# Locating a crystal with a specified ionisation energy among films that contain arsenic

Which of the 9 films that contain arsenic has an ionisation energy of 5.3 eV, to within 0.1 eV? The ionisation energy is calculated for one candidate at a time with r2SCAN in VASP. The candidates and their band gap, as found in earlier calculations, are as follows.

| candidate | crystal structure | film | band gap (eV) |
|---|---|---|---|
| BaRu2As2(101) | I4/mmm | 3.9 Å | 0.18 |
| Ga2AsP(11-20) | R3m | 9.8 Å | 1.14 |
| Al2InSbAs2(100) | Imm2 | 10.5 Å | 0.88 |
| In3SbAs2(100) | I-4m2 | 4.4 Å | 1.34 |
| Ga6As5P(010) | Cm | 6.0 Å | 0.56 |
| Ga3In2SbAs4(100) | I-4m2 | 8.4 Å | 0.83 |
| Zn2CuAs2O8(001) | P-1 | 6.3 Å | 1.63 |
| Ga3AsN2(110) | Cmc2_1 | 10.3 Å | 1.54 |
| GaAs(110) | zinc blende | 22.0 Å | 1.16 |

Among films that contain arsenic, a larger band gap has mostly gone with a higher ionisation energy in earlier results. The search uses this to decide which candidate to try.

First, Al2InSbAs2(100) is calculated, giving 5.1 eV.

Too low. The next choice is Ga2AsP(11-20), whose band gap of 1.14 eV is larger, and it yields 5.3 eV.

With this result inside the tolerance, the crystal sought has been found.